### Finding the biaxial strain in the (0001) plane that gives CrMoN2 (P6_3/mmc) a target volume per atom

This workflow looks for the biaxial strain in the (0001) plane that brings the volume per atom of CrMoN2 (P6_3/mmc) to 9.28 Å³, with a tolerance of 0.02 Å³. The calculations use PBEsol in VASP 6.6.1. The set of settings for which runs can be carried out is fixed to 0, +1.2, +2.4 and +3.6 %.

At 0 %, the first calculation gives 8.82 Å³.
A result that is too low can be corrected with a known relation, namely that stretching a crystal usually gives it more volume. Following it, the search continues at +1.2 %, which gives 8.98 Å³.
A linear estimate from the last two results places the target near +3.4 %. The next run is therefore at +3.6 %, the closest setting available, and it gives 9.29 Å³.
That is close enough to the target of 9.28 Å³, and the search stops after three runs.

The table below lists every run described above, in the order in which it was made.

```
strain (%)  volume per atom (Å³)
0                           8.82
1.2                         8.98
3.6                         9.29
```